**Solution: picking one of the crystals that contain titanium with a set transverse speed of sound**

Using SevenNet-0 in SevenNet, candidates among 10 crystals that contain titanium are calculated one by one until one has a transverse speed of sound within 0.1 km/s of 3.4 km/s. From earlier calculations, the candidates have the volumes per atom shown in the table.

```
candidate     structure  volume per atom (Å³)
TiN           rock salt                   9.6
Ti2Al5CoCuIr         Pm                  14.3
Hf2TiC3          I4/mmm                  11.9
GdY3Ti4O12           Pm                  11.8
TiC           rock salt                  10.2
La3TiAl2O9         Cmmm                  11.5
MgTiO3              R-3                  10.5
HfTi2NbO8          Cmm2                  11.6
TiNbO4             Imm2                  18.6
La3TiAl2O9        P-3m1                  11.5
```

To choose the next candidate, use the trend seen earlier for crystals that contain titanium: those with a larger volume per atom mostly have a lower transverse speed of sound. Starting with Ti2Al5CoCuIr, the result is 2.1 km/s. To bring the value up, La3TiAl2O9 (Cmmm) is taken next, since its volume per atom is smaller (11.5 Å³). The result is 3.4 km/s. Result: La3TiAl2O9 (Cmmm) has the sought value, 3.4 km/s, found after two runs.